Finding the strain along [001] under uniaxial stress that gives Mg3Al2N4 (C2/c) a target minimum direct gap

The target is a minimum direct gap of 2.72 eV for Mg3Al2N4 (C2/c), with a tolerance of 0.01 eV, and the setting to be varied is the strain along [001] under uniaxial stress. The calculations are done with PBE in GPAW. For this question, the available settings are -3, -1.5, 0, +1.5 and +3 %. Runs at any setting in between cannot be made.

The search begins at 0 %, where the result is 2.66 eV.

With the value below the target and only one run available, it is not clear in which direction to proceed, so the setting is tried at +3 % as well. This gives 2.52 eV.

The last two runs define a straight line that crosses the target at about −1.3 %. Of the available settings, −1.5 % is closest, and it yields 2.72 eV.

This is close enough to the target to end the search, which took three runs in total.

The following table gathers the runs described above and gives them in the order in which they were done.

| strain (%) | minimum direct gap (eV) |
|---|---|
| 0 | 2.66 |
| 3 | 2.52 |
| −1.5 | 2.72 |